For BaSb2O6 (P-31m), the aim is a band gap of 2.63 eV within 0.02 eV. The biaxial strain in the (0001) plane is varied, and each setting is calculated with PBEsol in VASP. The available settings for this search are -0.8, 0, +0.8 and +1.6 %, so the answer has to be taken from these alone.

At 0 %, the starting point, the result is 2.95 eV.

That result is too high. To see which direction lowers it, a second run is made at +1.6 %, giving 2.64 eV.

This is within the tolerance of the target, so the search ends here.